### Searching crystals of four elements for a chosen minimum direct gap

We're looking among 15 crystals of four elements for one with a minimum direct gap of 4.197 eV, give or take 0.200 eV. Each candidate is calculated with LAK in VASP, one after the other. One thing to keep in mind: the structures were relaxed beforehand with a different method, PBEsol. Here's the mean atomic mass of each candidate, known before we start.

```
candidate	structure	mean atomic mass (u)
LiHf2GaO6	Pmm2	53.0
K2IBrO6	Cm	38.1
Na2IBrO6	Cm	34.9
Li4MgGeO4	C2/m	18.9
Ca2ZrHfO6	Fm-3m	44.6
Zn2HgSe2S	I-4m2	86.9
BaSrHf2S6	P-6m2	77.4
BaLi4Se2I2	P4/mmm	64.1
AlGa2In3N6	Cm	49.6
Sr2HfTiO6	I4/m	49.8
InAgGe2O6	R-3	46.4
Sc2AlInSe6	R3	70.6
Li2TaAsO6	R3	36.6
Zn3Hg3SeS5	P3m1	86.4
BaTi2PbO6	P4/mmm	53.6
```

Earlier results for crystals of four elements show that those with a higher mean atomic mass mostly have a smaller minimum direct gap. That gives us a way to choose the next candidate.

For the first run we take BaLi4Se2I2 and get 1.784 eV. The value is below the target, so we move to Na2IBrO6, with its lower mean atomic mass of 34.9 u. It gives 4.473 eV. A straight line through the last two results puts the target at a mean atomic mass of about 37.9 u. Of the crystals left, K2IBrO6 comes nearest with 38.1 u, and it gives 2.897 eV. Too low. We go to a lower mean atomic mass and take Li2TaAsO6, whose mean atomic mass is 36.6 u. That gives 4.060 eV. Since the result is within the tolerance of the target value, this is the crystal we wanted.